This report covers a search for the biaxial strain in the (0001) plane that gives TiS2 (CdI2 type) a mean nearest-neighbour distance of 2.4161 Å within 0.0006 Å, based on PBE+D3(BJ) calculations in VASP. No settings other than 0, +0.5, +1 and +1.5 % can be run.

A first run at 0 % gives a value of 2.4082 Å.

Status: the value is too low. It is known that stretching a crystal usually moves its atoms apart. Setting +0.5 % lies on the side this indicates, and its result is 2.4120 Å.

A straight line through the two latest points meets the target near +1.04 %, so +1 % is chosen. Result: 2.4158 Å.

This agrees with the target within tolerance, which ends the search.